# Screening crystals of space group R3m by formation energy

Among 13 crystals of space group R3m, we look for one with a formation energy of -0.73 eV/atom within 0.04 eV/atom. PBE+D3(BJ) calculations in Quantum ESPRESSO handle one candidate after the other.

Each candidate comes with a known mean atomic mass, listed below.

```
candidate   mean atomic mass (u)
LiInNCl                       43
GaBiCS                        81
SnSb2P2I2                     97
AlAuSeO                       80
GaSbAsN                       70
Ga2In2Se3S                    80
CdHgSeS                      106
Ga4TeSeS2                     69
SbAsTe2Se                    106
GePbAs2                      107
In4TeSeS2                     91
GaAuTeSe                     118
Al4TeSeS2                     47
```

The search draws on a trend from earlier results: crystals of space group R3m with a higher mean atomic mass mostly have a higher formation energy.

For GaBiCS, the first candidate, the calculation yields 0.17 eV/atom. Too high, so we choose LiInNCl, whose mean atomic mass is lower at 43 u. Its result is -0.73 eV/atom. This crystal reaches the target of -0.73 eV/atom within the tolerance, and the search stops.